**Matching a required mean nearest-neighbour distance within a set of crystals that contain tellurium**

Our goal is a crystal with a mean nearest-neighbour distance of 2.87 Å, allowing 0.01 Å either way. There are 11 crystals that contain tellurium to choose from, and each calculation, done with LDA in CP2K, covers one of them. Each candidate's mean atomic mass is known in advance and listed here.

```
candidate,structure,mean atomic mass (u)
Mg2TeS,Pmn2_1,52.1
GaSbTe2Se,R3m,105.1
MgCdTe2,Cm,98.0
Cd4TeSe3,P3m1,101.8
Pb4TeSe3,Pm-3m,149.2
Mg5Te2Se2S,Imm2,56.7
GaIn2Te2Se,Immm,105.6
Bi5AsTe3Se3,P3m1,145.0
Cu2HgPbTe4,I-42m,130.7
Y2GeSb2Te7,P3m1,115.6
Cd2Hg2Te2SeS,Pmm2,124.0
```

Earlier results for crystals that contain tellurium show that those with a higher mean atomic mass mostly have a larger mean nearest-neighbour distance. We use this to guide the choice. Our first calculation is for Mg2TeS, and it gives a mean nearest-neighbour distance of 2.53 Å. Being below the target, the result points to a higher mean atomic mass. For Y2GeSb2Te7 (mean atomic mass 115.6 u), the calculation gave 2.96 Å. From the last two results, a straight line points to a mean atomic mass of about 102.3 u. Among those left, Cd4TeSe3 is closest with 101.8 u. The calculation gives 2.64 Å. Drawing a straight line through the last two points, we expect the target near a mean atomic mass of 111.7 u. The closest candidate left is GaIn2Te2Se, at 105.6 u. Its result is 2.87 Å. This crystal meets the target, and we have found it after four runs.